Fermi velocity across crystals of space group P3m1: looking for a match to the target

Which of 14 crystals of space group P3m1 has a Fermi velocity of 5.5 ×10⁵ m/s, within 0.3 ×10⁵ m/s? The Fermi velocity was calculated with PBEsol in SIESTA, one candidate at a time. Below are the candidates with their mean atomic mass, a property known in advance.

```
candidate  mean atomic mass (u)
InCuSeS                   72.35
AlCuAg                    66.13
GeSn2C                    80.52
ZnCoSO                    43.09
NiTeSe                    88.42
AlSbAsP                   63.66
MnWAsP                    86.17
SiSnPbC                   91.50
NbCrN2                    43.23
Cu2AuSn                  110.69
TaCrCN                    64.74
CoNiRu                    72.90
TaVCN                     64.48
PdTeSe                   104.33
```

Earlier data on crystals of space group P3m1 point the way here. Those with a higher mean atomic mass mostly show a higher Fermi velocity.

The search begins with InCuSeS, which gives 2.6 ×10⁵ m/s. The result lies below the target. We therefore moved to a higher mean atomic mass and tried SiSnPbC (91.50 u), which gives 7.9 ×10⁵ m/s. A linear estimate from the last two results points to a mean atomic mass near 82.83 u. The closest remaining candidate is GeSn2C, at 80.52 u, which yields 4.0 ×10⁵ m/s. A straight line through the last two results puts the target at a mean atomic mass of about 84.74 u. Of the crystals left, MnWAsP comes nearest (86.17 u), and it gives 3.3 ×10⁵ m/s. Here MnWAsP moved the result away from the target, against expectation from the rule of thumb. The mean atomic mass alone does not settle it, and we go on. Since the value is too low, the next candidate should have a higher mean atomic mass. That is NiTeSe, at 88.42 u, and it yields 5.4 ×10⁵ m/s. The search is finished: this is the crystal that was sought, found after five runs.